Computational screening of films that contain tellurium by electron affinity

Among 11 films that contain tellurium, we search for one with an electron affinity of 3.98 eV within 0.03 eV. Candidates are computed one by one using WC in GPAW 26.7.0. Before the present calculations, each structure was relaxed with r2SCAN. Earlier calculations give the band gap of each candidate, as listed below.

| candidate | crystal structure | film | band gap (eV) |
|---|---|---|---|
| MgHg2Te3(100) | I-4m2 | 6.9 Å | 1.1 |
| GeSnTeSe(11-20) | R3m | 4.2 Å | 0.9 |
| Ge2BiSbTe5(010) | Cm | 9.1 Å | 0.2 |
| Ca2TeSe(11-20) | R3m | 7.1 Å | 2.2 |
| MgZn2Te3(100) | Imm2 | 6.5 Å | 1.9 |
| CdSiTeC(11-20) | R3m | 3.9 Å | 1.4 |
| Zn4TeSe2S(100) | I-42m | 5.7 Å | 2.0 |
| Pb4Te3S(100) | C2/m | 21.8 Å | 0.7 |
| Cd2TeSe(100) | P4/nmm | 8.3 Å | 1.0 |
| MgHgTeSe(11-20) | R3m | 6.7 Å | 1.4 |
| ZnCdTeSe(11-20) | R3m | 8.6 Å | 1.4 |

For films that contain tellurium, earlier results show that a larger band gap mostly goes with a smaller electron affinity. This trend guides the choice of the next candidate.

We begin with MgZn2Te3(100), obtaining 3.53 eV. Since the value is too low, CdSiTeC(11-20) is tried next, having a smaller band gap of 1.4 eV. It yields 3.92 eV. Next is MgHg2Te3(100), whose band gap of 1.1 eV is smaller. Its result is 4.00 eV. This crystal is the one sought, and the search ends after three runs.